We seek, among 10 crystals of space group P6_3/mmc, a crystal with a density of 9.12 g/cm³ to within 0.30 g/cm³. Each candidate is calculated in turn with PBEsol, using SIESTA 5.4.2.

The candidates are listed below together with their mean atomic mass, which is known already.

| candidate | mean atomic mass (u) |
|---|---|
| CrN | 33.00 |
| LiMg2 | 18.52 |
| Na3Bi | 69.49 |
| KS | 35.58 |
| WN2 | 70.62 |
| Ti2GaB | 44.07 |
| Na3As | 35.97 |
| MoN | 54.98 |
| Na3Sb | 47.68 |
| Cu | 63.55 |

For crystals of space group P6_3/mmc, earlier results suggest a simple guide: a higher mean atomic mass usually comes with a higher density. The choice of candidates follows this rule. The first candidate is Na3Sb, whose density comes out as 2.73 g/cm³. The value is below the target, and the next candidate is therefore WN2, whose mean atomic mass of 70.62 u is higher. Its result is 12.34 g/cm³. Joining the last two results by a straight line suggests a mean atomic mass of about 62.93 u for the target. Among the crystals not yet calculated, Cu, with 63.55 u, lies nearest, and its result is 9.33 g/cm³. This is the crystal that was sought, and the search ends here.